Using PBEsol in VASP 6.6.1, we look for the strain along [010] under uniaxial stress at which WMoN2 (Imm2) has a volume per atom of 9.887 Å³, give or take 0.004 Å³. We can only run the calculation at -1, -0.5, 0, +0.5 and +1 %.

At -1 %, the first run gives 9.842 Å³. So far the result is too low. We know that stretching a crystal usually gives it more volume, and that points the search toward 0 %. The run with 0 % gave 9.885 Å³. That is inside the tolerance for a target of 9.887 Å³, so we stop after two runs.